# How the strain along [0001] under uniaxial stress sets the bulk modulus of B2SbAs (R3m)

The task: find the strain along [0001] under uniaxial stress at which B2SbAs (R3m) has a bulk modulus of 130.18 GPa, give or take 1.00 GPa. Calculations with PBEsol, run in Quantum ESPRESSO, will answer it. In this tutorial, the only settings we can run are -3, -1.5, 0, +1.5 and +3 %.

At −1.5 %, the first run comes out at 124.80 GPa.

That is too low. With only one run, we do not yet know which way to go, so a second run is made at 0 %. It gives 119.07 GPa.

A straight line through the last two runs reaches the target at about −2.9 %. The nearest available setting is −3 %, which gives 130.17 GPa.

That is within the tolerance of the target, so the search is finished.